# The Debye temperature of TiC (rock salt) as a function of share of Ti replaced by Nb

Using PET-OMAD-S in UPET, we look for the share of Ti replaced by Nb at which TiC (rock salt) reaches a Debye temperature of 681.25 K, allowing a deviation of 10.00 K. We cannot choose the setting freely, because runs are possible only at 0, 25, 50, 75 and 100 %.

Our first run is at 100 %. It gives 613.87 K. Since the first run, made at the end of the range, gave a value that was too low, every setting that could raise it lies on the same side. We take 50 % next and find 745.96 K.

A linear estimate based on the last two runs places the target at roughly 74 %. At 75 %, the closest setting we can use, the result is 686.10 K. With this value inside the tolerance, the search is complete after three runs.